## Which of the crystals that contain tungsten has the band gap we are after?

We are looking for a crystal with a band gap of 1.880 eV, within 0.003 eV, among 10 crystals that contain tungsten. The band gap of each candidate is calculated with PBE0@PBE in GPAW, one by one. For the geometry, an earlier relaxation with PBE+D3(BJ) was used.

The table below gives the mean atomic mass, which is known for all candidates:

```
candidate,mean atomic mass (u)
W2Mo2SeS7 (Pm),71.91
W4Se3S5 (Pm),94.38
WSeS (Pm),98.29
W2Se3S (P2/m),106.11
WMoSe4 (Pmma),99.28
WSeS (R3m),98.29
W2Mo2TeSe7 (Pm),103.33
W2SeS3 (Pm),90.47
W2MoSe3S3 (Cm),88.52
WMoS4 (Cm),68.01
```

Past results for crystals that contain tungsten point the way, since a higher mean atomic mass in these crystals has mostly come with a smaller band gap.

1. WSeS (R3m) goes first, and its band gap comes out at 1.888 eV.
2. That is too high, so the next pick has a higher mean atomic mass: WMoSe4, at 99.28 u. It gives 1.880 eV.

That matches the target of 1.880 eV, so this crystal is the one the search was after.